Which of these 11 crystals that contain zinc has a refractive index of 2.621, to within 0.040? We work through them one at a time with r2SCAN+D3(BJ) in the unnamed plane-wave code. The table below lists the band gap of each candidate, taken from earlier calculations.

| candidate | structure | band gap (eV) |
|---|---|---|
| K2MgZnF6 | Fm-3m | 6.6 |
| ZnBe3Se4 | P-43m | 3.1 |
| HfZnF6 | R-3 | 6.9 |
| Zn3BeSe4 | P-43m | 2.6 |
| KZnF3 | cubic perovskite | 4.7 |
| Zn2AlAgSe4 | I-42m | 1.7 |
| Zn2AlAgSe2S2 | Fmm2 | 2.1 |
| ZnBeSe2 | P-4m2 | 3.1 |
| Mg2ZnCdTe4 | Pm | 2.1 |
| Zn2AlCuS4 | I-42m | 2.3 |
| MgZnCd2Te4 | I-4 | 1.8 |

To pick candidates we lean on earlier results for crystals that contain zinc: those with a larger band gap mostly have a lower refractive index.

Our first calculation is for ZnBeSe2: 2.444. Since we fell short, we look for a smaller band gap. Zn2AlCuS4, at 2.3 eV, gives 2.394. With Zn2AlCuS4 we went further from the target instead of closer. The band gap clearly does not decide everything, but we continue. Since we fell short, we look for a smaller band gap. MgZnCd2Te4, at 1.8 eV, gives 2.608. The result lies within the tolerance, so this crystal is the one we wanted.